The mean nearest-neighbour distance of CdS (wurtzite) as a function of biaxial strain in the (10-10) plane

At which biaxial strain in the (10-10) plane does the mean nearest-neighbour distance of CdS (wurtzite) reach 2.5244 Å, within 0.0010 Å? We answer this with PBEsol calculations in VASP. The calculations can be set up for the following settings and no others: -2, -1, 0, +1 and +2 %.

Starting at -2 % gives 2.5112 Å. It is known that stretching a crystal usually moves its atoms apart. The value so far is too low, so the next run uses 0 %, with a result of 2.5247 Å. This meets the target of 2.5244 Å within the tolerance, and the search stops.